Finding the strain along the line at right angles to a shortest lattice vector under uniaxial stress at which CrClO (single layer) has the wanted mean nearest-neighbour distance

The question for CrClO (single layer) is at which strain along the line at right angles to a shortest lattice vector under uniaxial stress its mean nearest-neighbour distance reaches 2.0933 Å, within 0.0010 Å. We answer it with PBEsol calculations in CP2K 2026.2. The setup allows runs at -1, -0.5, 0, +0.5 and +1 % only, and nothing in between.

At -1 %, the starting point, the result is 2.0716 Å. Our current value was too low. Physics helps here: stretching a crystal usually moves its atoms apart. That fixes the side of the next setting, -0.5 %, and the run there gave 2.0771 Å. A linear estimate from the two most recent runs gives about +0.97 %. The nearest available setting is +1 %, which yields 2.0938 Å. The value is within the tolerance, and we stopped the search at this point, after three runs in total.